At which biaxial strain in the (001) plane does the strain normal to the plane of Ga2AsP (Pmn2_1) reach 0.94 %, within 0.20 %? Calculations with r2SCAN in the unnamed code answer this. Runs are available only at -2, -1, +1 and +2 %.

At -2 %, the first result is 1.69 %. So far the value was too high. The next setting, -1 %, lies on the side indicated by the fact that a crystal that is stretched in a plane usually gets thinner across it. Its result was 0.85 %.

At -1 %, the value 0.85 % lies within the tolerance, and the search ends after two runs. Interpolating between the runs places exactly 0.94 % at about -1.11 %.